**Selecting from films that contain potassium by electron affinity**

This search aims to identify, among 13 films that contain potassium, one whose electron affinity equals 3.709 eV within 0.100 eV. The electron affinity of each candidate is computed individually with PBEsol in VASP 6.6.1. Structural relaxation had been performed separately, with PBE, before the values reported here were computed. The following table gives, for each candidate, the band gap taken from earlier calculations.

| candidate | crystal structure | film | band gap (eV) |
|---|---|---|---|
| K2PtCl6(111) | Fm-3m | 17.3 Å | 1.833 |
| Rb2KScH6(110) | Fm-3m | 9.7 Å | 2.559 |
| KBrO3(11-20) | R3m | 18.1 Å | 4.056 |
| KTiS2(11-20) | R-3m | 3.7 Å | 0.237 |
| KAlMo2O8(10-10) | P-3m1 | 9.7 Å | 0.594 |
| K2Si2Pb2O7(10-10) | P-3 | 9.9 Å | 3.161 |
| KLaTi2O6(100) | I-42m | 11.1 Å | 2.323 |
| RbKIBr(110) | P4/mmm | 14.1 Å | 3.927 |
| KYS2(11-20) | R-3m | 4.1 Å | 2.999 |
| K3P(0001) | P6_3/mmc | 5.1 Å | 0.279 |
| KScTeS(11-20) | R3m | 8.1 Å | 1.575 |
| KClO3(100) | Pnma | 20.7 Å | 5.328 |
| KBr(001) | rock salt | 13.4 Å | 4.062 |

Earlier results for films that contain potassium show that those with a larger band gap mostly have a smaller electron affinity. This guides the choice of candidates. For KAlMo2O8(10-10), the first candidate, the result is 5.777 eV. As the value is too high, a candidate with a larger band gap is selected, namely KYS2(11-20), with 2.999 eV. Its result is 2.365 eV. A straight line through the last two results puts the target at a band gap of about 2.052 eV. Of the remaining candidates, K2PtCl6(111) comes closest (1.833 eV), and it gives 4.854 eV. From the last two results, a straight line gives a band gap of about 2.369 eV as the estimate for the target. The candidate closest to it among those remaining is KLaTi2O6(100) (2.323 eV), for which the calculation gives 3.704 eV. This satisfies the tolerance, so the crystal is the one sought. The search required four runs in total.